## Dependence of the Fermi velocity of ZrCrCN (R3m) on biaxial strain in the (0001) plane

The biaxial strain in the (0001) plane is varied until the calculated Fermi velocity of ZrCrCN (R3m) comes within 0.01 ×10⁵ m/s of 3.93 ×10⁵ m/s. All runs use r2SCAN+rVV10 in VASP 6.6.1. Results may be obtained at -1.5, -1, -0.5 and 0 %, but not at intermediate or other settings.

The first run, at 0 %, gives 4.08 ×10⁵ m/s. At the limit of the range the value obtained was higher than required. The search therefore moves inward to -1 %, for which the calculation gives 3.97 ×10⁵ m/s.

A linear estimate from the last two runs places the target near -1.36 %. The closest available setting is -1.5 %, which gives 3.92 ×10⁵ m/s. This satisfies the tolerance. In total the search comprised three runs.